Pressure required for a target volume per atom in InAuI4 (C2/m)

For InAuI4 (C2/m), the pressure is varied until the volume per atom is within 0.200 Å³ of 34.625 Å³. The runs use MACE-MPA-0+D3(BJ) in MACE 0.3.16. No runs can be made at settings other than 0, 1, 2, 3 and 4 GPa.

At 3 GPa, the first calculation gives 30.288 Å³.

The last result is too low. Given that pressure lowers the volume per atom, the search moves to 1 GPa. This setting yields 32.287 Å³.

Since the last step fell short of the target, the next setting is 0 GPa. The result is 34.489 Å³.

This meets the target within the tolerance. The search ends after three runs.